## Which of the crystals that contain chlorine has the effective hole mass we want?

We search 12 crystals that contain chlorine for one with an effective hole mass of 1.63 mₑ, allowing 0.04 mₑ either way. Each candidate is calculated on its own, with PBE in FLEUR MaX-R8.1. Each candidate's minimum direct gap is known from earlier calculations, as shown in this table:

\begin{tabular}{lr}
\hline
candidate & minimum direct gap (eV) \\
\hline
MgCl2 (rutile) & 4.517 \\
YTl2AuCl6 (Fm-3m) & 2.527 \\
LiAg3Br2Cl2 (P4mm) & 2.404 \\
Mn2PCl (R-3m) & 1.011 \\
Ag3AuCl4 (P-43m) & 0.731 \\
SrAgSeCl (P4/nmm) & 1.079 \\
SnPbCl4 (R-3m) & 3.159 \\
BaCl2 (fluorite) & 5.628 \\
Rb3BrCl2 (P-3m1) & 4.547 \\
CuCl (zinc blende) & 0.519 \\
Na2YAuCl6 (Fm-3m) & 2.342 \\
RbSnCl3 (cubic perovskite) & 0.930 \\
\hline
\end{tabular}

To choose well, we use what earlier results show for crystals that contain chlorine, namely that a larger minimum direct gap mostly comes with a larger effective hole mass.

We begin with CuCl, and the result is 0.80 mₑ. We are below the target, which points to a larger minimum direct gap. The next candidate is SnPbCl4, with a minimum direct gap of 3.159 eV, and it gives 1.65 mₑ. That is the crystal we wanted. The search ends here.